This entry tracks a search over biaxial strain in the (010) plane for SnSiO4 (Cmmm). The target is a volume per atom of 10.41 Å³ within 0.03 Å³, and each run uses MACE-MPA-0 in MACE. Runs can be done at -1.5, -0.75, 0, +0.75 and +1.5 % only.

A first run is made at 0 % and gives 10.21 Å³. With the value too low and the fact that stretching a crystal usually gives it more volume, +0.75 % is the next setting to run. It yields 10.35 Å³.

The value moved toward the target without reaching it. A run further along, at +1.5 %, returns 10.49 Å³. No setting meets the tolerance. +0.75 % and +1.5 % are neighbours and bracket 10.41 Å³, yet both miss. The nearer one is +0.75 %, with 10.35 Å³. Linear interpolation puts the target at roughly +1.07 %.

The table below collects every run so far, in order of execution.

```
strain (%)  volume per atom (Å³)
0                          10.21
0.75                       10.35
1.5                        10.49
```